The biaxial strain in the (001) plane is varied until the density of Nb3AsP2 (C2), calculated with PET-OMAD-S in UPET, lies within 0.020 g/cm³ of 7.220 g/cm³. The choice is limited to -1.6, -0.8, 0, +0.8 and +1.6 %, since runs are possible only there.

The first result, at 0 %, is 7.137 g/cm³.

-0.8 % comes next and gives 7.226 g/cm³. It was chosen because the value so far is too low and stretching a crystal usually lowers its density.

This meets the target of 7.220 g/cm³ within the tolerance after two runs.